Finding the right band gap among crystals of space group I-4

Which of 11 crystals of space group I-4 had a band gap of 2.3 eV, within 0.1 eV? The band gap was calculated for one candidate at a time with PBE in GPAW. The calculations started from structures that had already been relaxed with PBEsol. The table gives the mean atomic mass of each candidate, known in advance.

| candidate | mean atomic mass (u) |
|---|---|
| Al4GaAs4P | 50.8 |
| HfSi5N8 | 30.8 |
| HfGe5N8 | 46.7 |
| LiLaW2S8 | 64.2 |
| ZrSi5N8 | 24.6 |
| ScNbGe2O8 | 34.3 |
| TiSnSe4 | 80.4 |
| SiPbS4 | 60.6 |
| SiGe5N8 | 35.9 |
| AlGaCdTe4 | 102.8 |
| LaYScAlO6 | 39.6 |

Previous calculations on crystals of space group I-4 had shown a tendency for the band gap to be smaller when the mean atomic mass was higher. That tendency guided which candidate came next.

The calculation for ZrSi5N8, the first candidate, gave 3.4 eV. The value was too high, pointing to a higher mean atomic mass. The next candidate, HfGe5N8 with 46.7 u, gave 1.5 eV. The last two points, on a straight line, placed the target at a mean atomic mass of about 37.4 u. Among those left, SiGe5N8 with 35.9 u came closest. Its result was 2.3 eV. The match was close enough to 2.3 eV, and the search among the crystals ended with this one.